# Finding the biaxial strain in the (0001) plane that gives Al5B2As5P2 (R3m) a chosen density

The question is at which biaxial strain in the (0001) plane the density of Al5B2As5P2 (R3m) reaches 3.481 g/cm³, within 0.007 g/cm³. Calculations with MACE-MPA-0 in MACE 0.3.16 answer it. The available runs are limited to 0, +1, +2 and +3 %.

The first run, at 0 %, gives 3.529 g/cm³. The result so far is too high. Since stretching a crystal usually lowers its density, the next setting is +2 %. It gives 3.434 g/cm³.

A linear estimate from the last two runs puts the target near +1.0 %. The closest available setting is +1 %, which gives 3.482 g/cm³. The result is close enough to the target. The search took three runs.